The question addressed here is at which biaxial strain in the (100) plane the volume per atom of ZrHfCl8 (P-1) equals 26.4 Å³ to within 0.1 Å³. Calculations with PET-MAD-S 1.6+D3(BJ) in UPET are used to answer it. The available runs are restricted to the settings -3.6, -2.4, -1.2 and 0 %.

A first calculation at 0 % gives 27.3 Å³.

It is known that stretching a crystal usually gives it more volume. With the present value too high, the appropriate next setting is -1.2 %, and it gives 27.0 Å³.

The last two results, joined by a straight line, reach the target at roughly -3.6 %. At -3.6 %, the nearest available setting, the result is 26.4 Å³.

This meets the target within the tolerance, and the search is concluded.